Minimum direct gap across crystals of space group C2/m: progress toward a match

Which of 9 crystals of space group C2/m has a minimum direct gap of 1.28 eV, within 0.08 eV? To answer this, we calculated the minimum direct gap of the candidates one at a time, with GLLB-SC in GPAW 26.7.0. Structural relaxation had already been carried out with rev-vdW-DF2 before these values were calculated. We started from the known mean atomic mass of all candidates, given in the table below.

<table>
<tr><th>candidate</th><th>mean atomic mass (u)</th></tr>
<tr><td>Sn2OF2</td><td>58.3</td></tr>
<tr><td>WMoTe4</td><td>131.7</td></tr>
<tr><td>CdSnBr4</td><td>91.8</td></tr>
<tr><td>GeSn3O4</td><td>61.6</td></tr>
<tr><td>CdSnI4</td><td>123.1</td></tr>
<tr><td>SnPbBr4</td><td>107.6</td></tr>
<tr><td>GaInBr2Cl2</td><td>69.2</td></tr>
<tr><td>CdSnCl4</td><td>62.2</td></tr>
<tr><td>BaSn2PbF8</td><td>61.2</td></tr>
</table>

Among crystals of space group C2/m, a higher mean atomic mass has generally gone together with a smaller minimum direct gap in earlier results, so the search was steered accordingly.

Our starting point was BaSn2PbF8, for which the calculation gave 6.54 eV. The result was too high. We therefore chose a candidate with a higher mean atomic mass, WMoTe4 with 131.7 u, and obtained 1.32 eV. With this result the sought crystal had been found, and no further candidates were examined.